Aim: among 15 crystals that contain sulfur, find one with a density of 7.50 g/cm³, within 0.20 g/cm³. Candidates are calculated one by one with AM05 in SIESTA.

Known in advance for all candidates: the mean atomic mass.

| candidate | mean atomic mass (u) |
|---|---|
| CaCd2S3 (Cmmm) | 60.2 |
| Mg4Te2SeS (C2/m) | 57.9 |
| CaSO4 (I4_1/a) | 22.7 |
| In2TeS (P4/mmm) | 97.3 |
| MgCdSeS (P3m1) | 61.9 |
| Cd4SiS6 (Cc) | 60.9 |
| PtS (P4_2/mmc) | 113.6 |
| MgZn3Te2SeS (Pm) | 73.3 |
| Mg2SeS (P-4m2) | 39.9 |
| HgS (R3m) | 116.3 |
| LiAl5S8 (F-43m) | 28.5 |
| Ge3SeS2 (P-3m1) | 60.2 |
| TiPbSO2 (P4mm) | 63.8 |
| SnAs2Te2S2 (I-4m2) | 84.0 |
| GeS (rock salt) | 52.3 |

Among crystals that contain sulfur, those with a higher mean atomic mass have mostly had a higher density in earlier results. The choice follows this trend.

1. For Ge3SeS2, calculated first, the result is 4.89 g/cm³.
2. Being below the target, this result points to a crystal with a higher mean atomic mass. In2TeS, whose mean atomic mass is 97.3 u, gives 6.14 g/cm³.
3. A higher mean atomic mass should raise the result. Candidate HgS (116.3 u) gives 7.42 g/cm³.

This crystal meets the target within tolerance, found after three runs. End of search.